## Target minimum direct gap: a search across crystals that contain magnesium

Among 11 crystals that contain magnesium, I searched for one whose minimum direct gap equals 2.31 eV to within 0.10 eV, using TPSS calculations in VASP 6.6.1, one candidate at a time. Prior to these calculations, the crystal structures were relaxed with PBEsol.

Each candidate's mean atomic mass is known in advance, as shown in the table below.

```
candidate,structure,mean atomic mass (u)
Mg2SiO4,Pnma,20
Mg2SiH2O5,Imm2,16
Mg2Cd3O5,I-4m2,47
MgPbSeS,P3m1,86
MgTiO3,R-3,24
Mg2GeH2O5,Imm2,20
Sr2MgWO6,Fm-3m,48
Mg3Cd2O5,I4/mmm,38
Mg2SiGeO6,Cm,25
MgZnGeSnO6,R3,38
K2BaMgP2O8,P-3m1,31
```

For crystals that contain magnesium, earlier calculations show that the minimum direct gap mostly falls as the mean atomic mass rises: a higher mean atomic mass usually comes with a smaller minimum direct gap. This guided my choice.

For the first candidate, Mg2GeH2O5, the calculation gives 4.22 eV.

To bring the result down, I turned to Mg2Cd3O5, which has a higher mean atomic mass of 47 u. Its result is 0.51 eV.

The last two results, joined by a straight line, point to a mean atomic mass of about 34 u. Among those left, K2BaMgP2O8 is closest, at 31 u. It yields 5.89 eV.

The value is above the target. Moving to a higher mean atomic mass, I calculated Mg3Cd2O5, whose mean atomic mass is 38 u, and found 2.25 eV.

This crystal is therefore the one I was looking for.